**Biaxial strain in the (001) plane as a route to a target band gap in Zr3HfO8 (P-4m2)**

The aim is to find the biaxial strain in the (001) plane at which Zr3HfO8 (P-4m2) has a band gap of 3.97 eV, within 0.02 eV. Each run is a PBEsol calculation in VASP 6.6.1. The search is limited to the settings 0, +0.5, +1 and +1.5 %, since runs are possible there and nowhere else.

Starting at 0 %, the calculation gives 4.07 eV. The result of the first run, taken at an end of the available settings, is too high. This leaves the settings on one side only. With +0.5 %, the calculation gives 3.97 eV. That lies within the tolerance around the target of 3.97 eV. The search stops here.